Searching films that contain phosphorus for a target electron affinity

Here, 10 films that contain phosphorus are candidates. One of them should have an electron affinity of 4.7 eV, within 0.1 eV. The candidates are calculated one by one with optB88-vdW, using SIESTA 5.4.2. A separate method, PBEsol, was used earlier to relax the structures.

Earlier calculations give the following values of band gap for the candidates.

```json
[
  {"candidate": "GaBP2(11-20)", "crystal structure": "P3m1", "film": "7.0 Å", "band gap (eV)": 1.0},
  {"candidate": "MgZnCdP2(11-20)", "crystal structure": "–", "film": "8 Å, Cd at the surface", "band gap (eV)": 0.4},
  {"candidate": "GaIn4P5(100)", "crystal structure": "Imm2", "film": "4.1 Å", "band gap (eV)": 1.8},
  {"candidate": "GaInSbP(11-20)", "crystal structure": "R3m", "film": "8.4 Å", "band gap (eV)": 0.9},
  {"candidate": "Ga2InP3(010)", "crystal structure": "Imm2", "film": "5.9 Å", "band gap (eV)": 0.2},
  {"candidate": "AlGa2In2P5(010)", "crystal structure": "Imm2", "film": "7.9 Å", "band gap (eV)": 1.2},
  {"candidate": "MgZnPI(11-20)", "crystal structure": "P3m1", "film": "6.4 Å", "band gap (eV)": 1.7},
  {"candidate": "GaP(11-20)", "crystal structure": "wurtzite", "film": "15.3 Å", "band gap (eV)": 1.4},
  {"candidate": "GaIn2P3(11-20)", "crystal structure": "P3m1", "film": "6.1 Å", "band gap (eV)": 0.6},
  {"candidate": "MgZn2P2(11-20)", "crystal structure": "–", "film": "8 Å, Zn at the surface", "band gap (eV)": 1.0}
]
```

Among films that contain phosphorus, a larger band gap has mostly been found together with a smaller electron affinity. The choice of candidates is guided by this.

The search begins with AlGa2In2P5(010). It gives 4.2 eV. This is too low. So a crystal with a smaller band gap is taken next: GaIn2P3(11-20), with 0.6 eV. It gives 4.7 eV. The target of 4.7 eV is met by this crystal. The search stops here.